The task is to find the pressure that brings the volume per atom of Ni3Ir5Ge4 (Pmm2) to 13.221 Å³ within 0.020 Å³. To this end, calculations were performed with PBEsol in the unnamed plane-wave code. The available settings are limited to 0, 2, 4 and 6 GPa, and calculations at intermediate values are not possible.

The initial run was made at 0 GPa and produced 13.427 Å³. It is established that pressure lowers the volume per atom. Given that the value so far is too high, the next setting to examine is 2 GPa, and its result is 13.318 Å³.

A linear estimate from the last two results places the target at about 3.8 GPa. The run was made at 4 GPa, the closest setting available, and yielded 13.214 Å³. This value agrees with the target of 13.221 Å³ within the tolerance, and the search ends here.